### Finding the share of O replaced by S that gives Ge2SnO6 (C2) a chosen lattice parameter b

We look for the share of O replaced by S at which Ge2SnO6 (C2) has a lattice parameter b of 4.936 Å, within 0.010 Å, using r2SCAN in VASP. The set of possible settings is limited to 0, 33.3, 66.7, 83.3 and 100 %.

We start at 33.3 % and obtain 4.962 Å. This is too high, and one run does not tell us which way to go. A second run at 66.7 % gives 5.601 Å.

The last step went the wrong way, so we turn to 0 %, on the other side. It gives 4.933 Å. The result lies within the tolerance, and the search is done after three runs.